Which of 9 crystals that contain arsenic has a mean nearest-neighbour distance of 2.5272 Å, within 0.0080 Å? Candidates are calculated one after another with r2SCAN+SOC in the unnamed plane-wave code.

For each candidate, the known mean atomic mass is given in the following table.

| candidate | structure | mean atomic mass (u) |
|---|---|---|
| Ga3InBAs5 | R3m | 71 |
| Si3As4 | P6_3/m | 55 |
| TaAs2 | P6_222 | 110 |
| Al4SbAsP2 | R3m | 46 |
| Ga3Sb2As | Imm2 | 88 |
| Al2InSb2As | Cm | 81 |
| ZnInAsTe | R3m | 96 |
| ZnSiAsP | I2_12_12_1 | 50 |
| Al5InAs6 | C222 | 58 |

Earlier results for crystals that contain arsenic show that those with a higher mean atomic mass mostly have a larger mean nearest-neighbour distance. This is used to guide the choice of candidates.

First, TaAs2 is calculated. Its mean nearest-neighbour distance is 2.7865 Å. This is too high, so a crystal with a lower mean atomic mass is taken next: Ga3InBAs5, with 71 u. It gives 2.3636 Å. A linear estimate from the last two results places the target near a mean atomic mass of 86 u. The closest remaining candidate, Ga3Sb2As at 88 u, yields 2.5268 Å. The search among the crystals ends here, since this one fulfils the condition.